Using PBE in Quantum ESPRESSO 7.5, I look for the pressure at which RbZr2InO6 (I-42m) reaches a mean nearest-neighbour distance of 2.1929 Å, within 0.0020 Å. Runs are available at 0, 2, 4 and 6 GPa and at no other settings.

Starting at 0 GPa, I get 2.1973 Å. My current result is too high, and pressure usually brings the atoms closer together. I therefore chose 4 GPa and obtained 2.1821 Å. Fitting a straight line to the last two runs, I expect the target near 1.2 GPa. The run at 2 GPa, the nearest option, gives 2.1895 Å. The search ends without a match. Results for 0 GPa and 2 GPa, adjacent settings, fall on either side of 2.1929 Å, and both are outside the tolerance. 2 GPa comes closest at 2.1895 Å. Interpolating linearly between them, I estimate the target setting at about 1.1 GPa.

All runs from this brief appear below in the order in which they were made.

```
pressure (GPa)  mean nearest-neighbour distance (Å)
0                                            2.1973
4                                            2.1821
2                                            2.1895
```